Screening crystals that contain lead by formation energy

We search 11 crystals that contain lead for a formation energy of −0.551 eV/atom. The tolerance is 0.040 eV/atom. Candidates are calculated one at a time with PET-OMat-S in UPET 0.3.1.

The following table lists the mean nearest-neighbour distance of the candidates. All values come from earlier calculations.

```
candidate	mean nearest-neighbour distance (Å)
CdPb4Se5 (I4/mmm)	2.9356
FeCoNiPb (F-43m)	2.6459
Ba2SnPbS4 (P2_1)	2.8041
Mg2CdPb (F-43m)	3.1978
Si4Ge6SnPb (Cm)	2.4647
Zr2Si3Pb (C2/m)	2.6196
ThRu2Pb2 (I4/mmm)	2.8278
Pb3Te2Se (P-3m1)	3.2044
Pb5Se3S2 (R-3m)	3.0581
Si3Ge5SnPb (P1)	2.4860
Ge3Pb4C (Amm2)	2.5668
```

The trend holds within crystals that contain lead. Earlier results link a larger mean nearest-neighbour distance to a lower formation energy in most cases. So the mean nearest-neighbour distance guides the choice.

Starting with FeCoNiPb, we obtain 0.342 eV/atom. The last result is too high. So the next candidate has a larger mean nearest-neighbour distance: Pb5Se3S2, at 3.0581 Å. It gives −0.558 eV/atom. This is the crystal we were looking for. Its result matches the target, −0.551 eV/atom.